The question is which strain along [100] under uniaxial stress brings the volume per atom of LaSc2S4I (P4/mmm) to 28.996 Å³, with a tolerance of 0.009 Å³. It is answered with LDA calculations in CP2K 2026.2. Results can be obtained for -3, -2, -1 and 0 %, and for no setting in between or beyond.

Starting at -2 %, the result is 28.933 Å³. So far the result is too low. It is known that stretching a crystal usually gives it more volume. This points to 0 % as the next setting, and it gives 29.050 Å³.

From a straight line through the two latest points, the target lies at about -0.9 %. At -1 %, the nearest setting, the result is 28.990 Å³. This meets the target within the tolerance. The search ends after three runs.